For 13 crystals that contain bismuth, the task is to find one whose formation energy equals −0.56 eV/atom within 0.10 eV/atom, by calculating the formation energy of single candidates in Quantum ESPRESSO 7.5 with PBE. The following values of volume per atom were taken from earlier calculations on the candidates.

```
candidate  structure  volume per atom (Å³)
Be3InBi2P      P-6m2                22.161
InBiO3           R32                15.118
NaBiO2          P4mm                16.711
NbPb2BiO6       Pmm2                17.720
Ba3BiN      P6_3/mmc                35.055
BiSbN2Cl2       Cmmm                20.388
LaGa2BiO6      I-42m                12.032
BiSb       NiAs type                33.027
CdGeBiN         P3m1                24.225
Li3Bi          Fm-3m                18.927
NaBiP2Se6       P2_1                26.822
Al3BiO6           R3                10.331
Sr2VBiO6        I4/m                14.108
```

For crystals that contain bismuth, earlier results indicate that the formation energy is mostly higher where the volume per atom is larger. The candidates are chosen on this basis.

LaGa2BiO6 was calculated first and yielded −2.01 eV/atom. To bring the value up, the next pick had a larger volume per atom. It was CdGeBiN, whose volume per atom was 24.225 Å³, and the result was 0.36 eV/atom. A straight line through the last two results put the target at a volume per atom of about 19.492 Å³. Of the remaining candidates, Li3Bi came nearest (18.927 Å³) and gave −0.54 eV/atom. This crystal reproduces −0.56 eV/atom within the tolerance and is therefore the one that was looked for.